For Ca4SnPbO8 (P2/m) I look for the biaxial strain in the (100) plane at which the band gap comes to 2.178 eV, within 0.005 eV, using PBE calculations in SIESTA. I should add that the structures themselves were relaxed earlier with r2SCAN, not with the method used for these values. The runs I have available cover -3, -2, -1 and 0 % and nothing in between.

To start, I take 0 % and get 2.078 eV. My first run used a setting at one end of the range, and the value came out too low. That leaves settings on one side only, so I try -1 % next, which gives 2.118 eV. That moved in the right direction, though not far enough. The next run is at -2 %, further on, and gives 2.152 eV. The linear estimate from the last two runs is about -2.8 %. The nearest setting I can use is -3 %, and there I obtain 2.178 eV. The result lies within the tolerance of the target, so I am done after four runs.